We look for the pressure at which the lattice parameter a of ScAl2BiO6 (I-42m) reaches 5.2189 Å within 0.0040 Å, and answer this with MACE-MPA-0 calculations in MACE. The available settings are 0, 2, 4 and 8 GPa, and no others.

Our first run uses 0 GPa and returns 5.2677 Å. So far the result is too high, and pressure usually shortens the lattice parameters. The search therefore continues with 2 GPa and obtains 5.2441 Å. The last two runs, joined by a straight line, point to about 4.1 GPa. At 4 GPa, the nearest available setting, the result is 5.2217 Å. The value falls within the tolerance, and the search concludes here.